The biaxial strain in the (0001) plane at which In2SeS (P-6m2) reaches a chosen strain normal to the plane

For In2SeS (P-6m2), the strain normal to the plane is to be brought to 1.03 %, within 0.10 %, by choosing the biaxial strain in the (0001) plane. Calculations with PBE+D3(BJ) in VASP 6.6.1 at different settings settle the question. Calculations are available only at -1.5, -0.75, +0.75 and +1.5 %, so the answer has to be chosen from among these settings.

The first run, at +1.5 %, gives -1.05 %. We know that a crystal that is stretched in a plane usually gets thinner across it. With the value so far too low, this tells us to continue with -0.75 %, and that run yields 0.52 %.

Taking the last two runs as points on a straight line puts the target at roughly -1.48 %. Running at -1.5 %, as near to that as the settings allow, gives 1.03 %. This meets the target of 1.03 % within the tolerance, which ends the search.